### Matching a wanted work function within films that contain carbon

Which of 15 films that contain carbon has a work function of 4.82 eV, within 0.05 eV? We answer this one candidate at a time. Each calculation uses PBE in GPAW 26.7.0.

Earlier calculations give the mean nearest-neighbour distance of each candidate. The table lists these values.

```
candidate           crystal structure                    film  mean nearest-neighbour distance (Å)
SiGe4C3(11-20)                   P3m1                   8.4 Å                               1.9495
HfC(001)                            –  9 Å, Hf at the surface                               2.2805
ZrHfC2(001)                         –  9 Å, Hf at the surface                               2.2910
HfTiSiC(010)                   Pmc2_1                  14.4 Å                               2.2521
TiTa2C3(10-10)                  P-3m1                   5.4 Å                               2.0263
TaNbCN(010)                        Cm                   9.0 Å                               2.1481
Hf5Nb3W2C10(11-20)                  –   8 Å, W at the surface                               2.1511
SiC(11-20)                       R-3m                  10.8 Å                               1.7088
NbWMoC3(010)                     Amm2                   5.9 Å                               2.1011
Nb3V2C5(001)                        –  11 Å, V at the surface                               2.1099
BaHfCCl(11-20)                    R3m                   3.6 Å                               2.3759
V2AlC(10-10)                 P6_3/mmc                  12.6 Å                               2.1782
FeBC(10-10)                    P6_3mc                   9.4 Å                               1.7423
Nb2C(10-10)                 CdI2 type                   8.1 Å                               2.1484
HfNbC2(11-20)                       –  8 Å, Nb at the surface                               2.1744
```

We limit the rule to films that contain carbon. For these, earlier results show that a larger mean nearest-neighbour distance mostly means a smaller work function. The next candidate is chosen accordingly.

We start with FeBC(10-10). The result is 4.19 eV. This is too low. So a crystal with a smaller mean nearest-neighbour distance comes next. That is SiC(11-20), with a mean nearest-neighbour distance of 1.7088 Å. It gives 4.79 eV. The result meets 4.82 eV. So this crystal is the answer.